We sought the strain along [100] under uniaxial stress at which the band gap of HgO (Pnma) reached 2.220 eV to within 0.009 eV, using HSE06@PBE calculations in GPAW. The geometries used here came from an earlier relaxation with r2SCAN+D3(BJ). The search was limited to the settings for which runs were possible, namely -1.5, -0.75, 0, +0.75 and +1.5 %.

We started at 0 %, which gave 2.170 eV. Too low, with no direction known from one run: the next run was at −1.5 % and gave 2.259 eV. Following a straight line through the previous two runs to about −0.84 %, we ran at the nearest setting, −0.75 %, and obtained 2.215 eV. That result lay close enough to the target of 2.220 eV, so no further runs were made.